Screening of crystals that contain arsenic for a given effective electron mass

We screen 13 crystals that contain arsenic for an effective electron mass of 0.32 mₑ, with a tolerance of 0.02 mₑ. Each calculation uses GLLB-SC in GPAW and treats a single candidate. We used structures relaxed previously with PBEsol. The following table lists the band gap of every candidate from earlier calculations.

```
candidate,band gap (eV)
Si2As3PO14 (P1),5.1
MgSiAs2 (I-42d),2.2
BAs (zinc blende),1.7
Ca2Mg2As2IBr (Pmm2),2.8
BaMg2As2 (P-3m1),2.3
Ca3AsPO8 (R3m),7.5
AlGaAsP (Pc),2.0
Al2AsP (P-4m2),2.2
LiAsO3 (R-3c),5.0
Ga5AsP4 (Cm),2.4
AlGa2InAs4 (P-4m2),1.0
Ga2AsP (P3m1),1.6
Ca6AsPN2 (P4/mmm),2.3
```

The choice of candidates follows a trend in earlier results for crystals that contain arsenic. There, a larger band gap mostly comes with a larger effective electron mass. Our first candidate, Si2As3PO14, yields 0.56 mₑ. The result is too high. We therefore pick a crystal with a smaller band gap: Ga5AsP4, at 2.4 eV. It gives 0.33 mₑ. This lies within the tolerance, so this crystal is the one looked for.